# Finding the pressure that gives CaHf2W2S6 (P4/mmm) a chosen volume per atom

At what pressure is the volume per atom of CaHf2W2S6 (P4/mmm) equal to 16.8 Å³, within 0.1 Å³? CHGNet 0.3.0 calculations in the chgnet package give the answer. Runs are possible only at the following settings: 0, 5, 10 and 15 GPa.

Starting at 0 GPa gives 19.2 Å³. The value so far is too high. Since pressure lowers the volume per atom, the next setting is 10 GPa. It gives 17.4 Å³. A linear estimate from the last two runs puts the target near 13.3 GPa. The closest setting, 15 GPa, gives 16.8 Å³. This meets the target of 16.8 Å³ within the tolerance, and the search ends after three runs.